### Searching crystals that contain gallium for a wanted shear modulus

To find which of 13 crystals that contain gallium has a shear modulus of 76.7 GPa within 2.0 GPa, we run PET-OMAD-S calculations in UPET 0.3.1, one candidate at a time. From earlier calculations, we have the following values of formation energy for the candidates.

| candidate | structure | formation energy (eV/atom) |
|---|---|---|
| AlGaIn4N6 | P3m1 | -0.28 |
| Ga2SbAs | P3m1 | -0.19 |
| Sr3Ga3SiGe2H3 | R3 | -0.51 |
| AlGa2As2N | I-4m2 | -0.21 |
| Al2GaSb2P | Cm | -0.22 |
| Y3Sc2GaN6 | P3m1 | -1.60 |
| SrGa2P2 | P6_3/mmc | -0.67 |
| Li3GaPbTe4 | P-43m | -0.47 |
| AlGa2In2P5 | R3m | -0.32 |
| GaBiSbP | Pmm2 | 0.08 |
| GaInP2 | R3m | -0.27 |
| Sc3Ta3Ga2N2 | Amm2 | -0.97 |
| AlGa3SbAs3 | Cm | -0.27 |

For crystals that contain gallium, a higher formation energy has mostly gone along with a lower shear modulus in earlier results. That trend guides which candidate to try.

We begin with Y3Sc2GaN6, whose shear modulus comes out as 93.2 GPa.

The last result is too high, which points to a crystal with a higher formation energy. For Sc3Ta3Ga2N2, with -0.97 eV/atom, we get 76.3 GPa.

That settles it: this is the crystal the search set out to find.